In2AsP (P-4m2): the share of In replaced by Al at which a target lattice parameter c is reached

This page records a search for the share of In replaced by Al that gives In2AsP (P-4m2) a lattice parameter c of 5.60 Å, within 0.02 Å. All runs were made with PET-OMAD-S+D3(BJ) in UPET. Runs can be performed at the following settings only: 0, 25, 50, 75 and 100 %.

First, 50 % is tried. This gives 5.69 Å. This lies above the target. To see which way to go, a second run is made at 25 %, which gives 5.81 Å. About 69 % is obtained as a linear estimate from the last two runs. 75 % is the nearest setting available, and 5.61 Å is found there. With this, the target of 5.60 Å is met within the tolerance, and the search is ended.